This study searches for the biaxial strain in the (001) plane that brings the density of PbClF (P4/nmm) to 7.33 g/cm³, to within 0.01 g/cm³, using PBEsol calculations in GPAW. Runs can be performed at -2.25, -1.5, -0.75 and 0 %, and at no settings in between.

A first calculation at -2.25 % returns 7.44 g/cm³. At this point the result is too high. It is known that stretching a crystal usually lowers its density. This points the search toward -0.75 %, where the value is 7.37 g/cm³.

From the last two runs, a linear estimate puts the target at about +0.11 %. The closest setting available is 0 %, and there the result is 7.33 g/cm³. Since this falls within the tolerance, the search is finished.